### Setting the strain along [100] under uniaxial stress to obtain a given minimum direct gap for KNbO3 (Amm2)

We ask at which strain along [100] under uniaxial stress the minimum direct gap of KNbO3 (Amm2) reaches 3.815 eV within 0.030 eV, and answer this with SCAN calculations in GPAW. The calculations start from structures relaxed with PBE. We compute this quantity only at -2, -1, 0, +1 and +2 %.

The first run, at 0 %, gives 3.553 eV. This lies below the target, and one point cannot show how the value changes, so a second run follows at +1 %. It gives 3.422 eV. The straight line through the two most recent points crosses the target at roughly -2.0 %. Running at -2 %, as close as the settings allow, gives 3.827 eV. The result meets the tolerance, and no further runs are needed.

The complete set of runs, in the order we ran them, is as follows.

```
strain (%)  minimum direct gap (eV)
0                             3.553
1                             3.422
-2                            3.827
```